**BiSbSe3 (single layer): finding the right biaxial strain in its plane for a target mean nearest-neighbour distance**

Take BiSbSe3 (single layer). Which biaxial strain in its plane gives it a mean nearest-neighbour distance of 2.853 Å, to within 0.002 Å? We'll find out by running PBEsol in GPAW. We can't pick any setting we like. We can run at 0, +1, +2 and +4 %, and only there.

Start with 0 %. It comes out at 2.844 Å. So far the value is too low. We know that stretching a crystal usually moves its atoms apart. So the next setting is +2 %. It gives 2.862 Å.

The straight line through the last two results reaches the target near +1.0 %. So next is +1 %, the closest we have. That gives 2.853 Å. This one is within the tolerance. So we are finished. It took three runs.